The objective was a mean nearest-neighbour distance of 2.142 Å (tolerance 0.001 Å) for Sr3HfTiO7 (I4mm), adjusted through the biaxial strain in the (110) plane. Runs were done in VASP 6.6.1 with r2SCAN. Only the settings 0, +0.75, +1.5 and +2.25 % were available for runs.

The starting point was +1.5 %. The result was 2.152 Å.

Because stretching a crystal usually moves its atoms apart, and because the value so far was too high, the search continued with +0.75 %. This run gave 2.142 Å. With 2.142 Å at +0.75 %, the target was reached. The search was closed after two runs.